Finding the share of Ti replaced by Nb at which Ti2SiGe (Cmmm) has the wanted lattice parameter a

We want to find the share of Ti replaced by Nb at which the lattice parameter a of Ti2SiGe (Cmmm) comes to 3.644 Å, to within 0.002 Å, using PBEsol calculations in GPAW 26.7.0. We can run the calculation at 0, 6.25, 12.5 and 25 %, but not at settings between these values.

The first run, at 6.25 %, gives 3.632 Å. This is too low. A single run says nothing about which way the value moves, so we tried 25 % as well and got 3.606 Å. The direction was wrong. On the other side, at 0 %, the result is 3.643 Å. That meets the target of 3.644 Å within the tolerance, which ends the search after three runs.

All runs mentioned above appear in the table below, in the same order in which they were made.

```
share replaced (%)  a (Å)
6.25                3.632
25                  3.606
0                   3.643
```